Candidates from 12 crystals of three elements are calculated one by one with PBEsol in GPAW until one has a lattice thermal conductivity at 300 K of 58.9 W/(m K) within 2.0 W/(m K).

Earlier calculations give the following values of Debye temperature for the candidates.

```json
[
  {"candidate": "Si4GeSn", "structure": "I-4m2", "elastic Debye temperature (K)": 428},
  {"candidate": "RbBiSe2", "structure": "R-3m", "elastic Debye temperature (K)": 191},
  {"candidate": "ZrGeC2", "structure": "P3m1", "elastic Debye temperature (K)": 434},
  {"candidate": "KLi2Sb", "structure": "Heusler", "elastic Debye temperature (K)": 270},
  {"candidate": "GaAl3As4", "structure": "P-43m", "elastic Debye temperature (K)": 365},
  {"candidate": "ZnBeS2", "structure": "P3m1", "elastic Debye temperature (K)": 466},
  {"candidate": "Be2SeS", "structure": "I-42d", "elastic Debye temperature (K)": 546},
  {"candidate": "Ca3AsCl3", "structure": "Pm-3m", "elastic Debye temperature (K)": 351},
  {"candidate": "AlGa2Sb3", "structure": "I-4m2", "elastic Debye temperature (K)": 264},
  {"candidate": "TiSnC2", "structure": "P-4m2", "elastic Debye temperature (K)": 427},
  {"candidate": "Al2SbP", "structure": "P-4m2", "elastic Debye temperature (K)": 365},
  {"candidate": "Li6BiSb", "structure": "Pmmn", "elastic Debye temperature (K)": 302}
]
```

Earlier results for crystals of three elements show that those with a higher Debye temperature mostly have a higher lattice thermal conductivity at 300 K, which guides the choice.

First, Si4GeSn is calculated, giving 31.6 W/(m K). Being too low, the result calls for a higher Debye temperature. ZnBeS2, with 466 K, gives 31.7 W/(m K). Since the result is too low, we turn to a higher Debye temperature and take Be2SeS (546 K). It gives 58.2 W/(m K). The search therefore ends here, with this crystal as the one sought.